# The mean nearest-neighbour distance of Nb5VN3 (Cm) as a function of thickness of a film with (010) faces

For Nb5VN3 (Cm), the task is to locate the thickness of a film with (010) faces that gives a mean nearest-neighbour distance of 2.0838 Å, with a tolerance of 0.0030 Å. The runs are done with PBE in Quantum ESPRESSO. It is worth keeping in mind that the runs are limited to a fixed set of settings, namely 4.6, 9.1, 13.7 and 18.2 Å.

A first calculation at 13.7 Å yields 2.0774 Å.

We are below the target, and with only one run the way forward is not clear. At 9.1 Å the value is 2.0641 Å.

Since the last step took us the wrong way, we go to the other side, to 18.2 Å, and obtain 2.0842 Å.

Since this lies within the tolerance, no further runs are needed. In total the search took three runs.